**A crystal with a chosen net spin moment per atom from among crystals that contain ruthenium**

We search 11 crystals that contain ruthenium for one with a net spin moment per atom of 0.264 μB (to within 0.010 μB), calculating candidates one by one with PBE in GPAW 26.7.0. From earlier calculations, the candidates have the following values of density of states near the Fermi level.

| candidate | DOS within 0.2 eV of the Fermi level (states/eV per atom) |
|---|---|
| Ga3Ru5 (Cmmm) | 0.7 |
| Al3CoCuRu (Amm2) | 0.4 |
| CaHfRu2O6 (R32) | 0.5 |
| NbRuO4 (Cmmm) | 0.6 |
| AlRuBi2O6 (R3) | 0.5 |
| Al5Co2PtRu2 (P4mm) | 0.4 |
| CaTiRu2O6 (R32) | 0.6 |
| NbRuPb2O6 (P4/mmm) | 0.3 |
| CoRu (P2/m) | 1.5 |
| Co5Ru (P2/m) | 1.4 |
| Zr2VRu3Si3 (Amm2) | 0.6 |

Earlier results for crystals that contain ruthenium show that those with a higher density of states near the Fermi level mostly have a larger net spin moment per atom, which guides our choice among them. Our first calculation, for Al3CoCuRu, yields 0.076 μB. The value is too low, and NbRuO4, having a higher density of states near the Fermi level of 0.6 states/eV per atom, is therefore examined. It gives 0.169 μB. A linear estimate from the last two points suggests a density of states near the Fermi level near 0.8 states/eV per atom. Of those left, Ga3Ru5, at 0.7 states/eV per atom, comes closest and yields 0.261 μB. This crystal is the one we were looking for, and the search ends here after three runs.